For Na6Sn2S7 (C2/c), which biaxial strain in the (100) plane gives a mean nearest-neighbour distance of 2.5468 Å within 0.0009 Å? Calculations with PET-OMAD-S in UPET 0.3.1 answer this. We can run at -2.25, -1.5, -0.75 and 0 % and at no other setting.

Run 1 at 0 % gives 2.5650 Å.
The last result was too high. The next step follows because stretching a crystal usually moves its atoms apart. It is -1.5 %, which gives 2.5522 Å.
A straight line through the last two runs reaches the target at about -2.13 %. The nearest available setting is -2.25 %. It gives 2.5469 Å.
This falls within the tolerance, and the search is done.